**Which of the films that contain aluminium has the wanted surface energy?**

Using MACE-MPA-0+D3(BJ) in MACE, we search 11 films that contain aluminium for one with a surface energy of 1.09 J/m², allowing a deviation of 0.02 J/m². Candidates are calculated one at a time.

The mean nearest-neighbour distance of each candidate is known from earlier calculations and is listed below.

| candidate | crystal structure | film | mean nearest-neighbour distance (Å) |
|---|---|---|---|
| AlInCu2O4(10-10) | P-3m1 | 5.3 Å | 1.884 |
| AlInAs2(11-20) | R3m | 4.2 Å | 2.478 |
| NbAlFe2(110) | Heusler | 4.2 Å | 2.498 |
| Al4GaP5(100) | Imm2 | 5.8 Å | 2.311 |
| Al2Ga3As5(11-20) | R3m | 4.1 Å | 2.427 |
| ZnAl4As4Se(11-20) | R3m | 4.0 Å | 2.413 |
| AlSb(110) | zinc blende | 8.7 Å | 2.649 |
| Al3P2N(11-20) | P3m1 | 3.6 Å | 2.076 |
| AlInCdO4(11-20) | R3m | 5.0 Å | 1.957 |
| Al4GaSb4P(11-20) | R3m | 6.4 Å | 2.539 |
| Al4GaSb5(11-20) | R3m | 6.5 Å | 2.637 |

Earlier results for films that contain aluminium show that those with a larger mean nearest-neighbour distance mostly have a lower surface energy. We use this to guide the choice of the next candidate. The first candidate is Al4GaSb5(11-20), with a surface energy of 0.69 J/m². The value lies below the target. We therefore choose a crystal with a smaller mean nearest-neighbour distance, namely AlInAs2(11-20) (2.478 Å), which gives 0.67 J/m². Here the rule of thumb fails: the result for AlInAs2(11-20) lies further from the target. Other things besides the mean nearest-neighbour distance matter, and we go on. Since the result is below the target, we look for a smaller mean nearest-neighbour distance. Al4GaP5(100), at 2.311 Å, gives 1.08 J/m². This result meets the tolerance, so this crystal is the one we wanted.